This section seeks the biaxial strain in the (0001) plane that brings the effective hole mass of ZnAl3GaCdO8 (R3m) to 1.701 mₑ, within 0.040 mₑ. The calculations are done with PBEsol in the unnamed plane-wave code. Only the settings -1.5, -0.75, 0 and +1.5 % were available for the runs.

The first run, at 0 %, gives 0.974 mₑ.

The value is too low. Which way to move is not yet known from one run, so -1.5 % is tried next and gives 0.930 mₑ.

With the last step in the wrong direction, +1.5 % on the other side comes next, giving 1.716 mₑ.

The tolerance is satisfied at this point, which concludes the search.